At which strain along [010] under uniaxial stress does the density of VPt (Pmma) come to 14.322 g/cm³, within 0.020 g/cm³? We answer this with MEAM calculations in LAMMPS 22 Jul 2025. We can only run the calculation at -1.6, -0.8, 0, +0.8 and +1.6 %.

The first run, at 0 %, gives 14.549 g/cm³. The value so far is too high. Since stretching a crystal usually lowers its density, the next setting to try is +0.8 %, which gave 14.455 g/cm³. A straight line through the last two runs reaches the target at about +1.93 %. The nearest available setting is +1.6 %, which gives 14.335 g/cm³. We have our answer: +1.6 %, with a result of 14.335 g/cm³. That took three runs.

Here is a summary of all the runs above, listed in the order we ran them.

| strain (%) | density (g/cm³) |
|---|---|
| 0 | 14.549 |
| 0.8 | 14.455 |
| 1.6 | 14.335 |